The effective electron mass of crystals of space group Pmn2_1: a search for a set value

The task is to find a crystal with an effective electron mass of 0.36 mₑ, within 0.02 mₑ. There are 8 crystals of space group Pmn2_1 to choose from. We calculate them one by one with PBEsol in the unnamed code.

The minimum direct gap of every candidate is known from earlier calculations. Here they are.

| candidate | minimum direct gap (eV) |
|---|---|
| CsRbPb2Br6 | 2.82 |
| Al2SbAs | 0.83 |
| BaCaH4 | 2.88 |
| SiGeO4 | 2.90 |
| CsRbPb2Cl6 | 3.34 |
| ZrTiO4 | 3.40 |
| SrCaH4 | 3.54 |
| CsRbPb2I6 | 2.39 |

The minimum direct gap helps us here. In earlier results for crystals of space group Pmn2_1, crystals with a larger minimum direct gap mostly also had a larger effective electron mass.

We start with SrCaH4. The result is 0.89 mₑ. The result is too high. A crystal with a smaller minimum direct gap should help. We choose CsRbPb2I6, at 2.39 eV, and get 0.48 mₑ. The value is above the target. Next comes Al2SbAs, whose minimum direct gap is smaller at 0.83 eV. The result is 0.34 mₑ. This is the crystal we want. It took three runs to find it.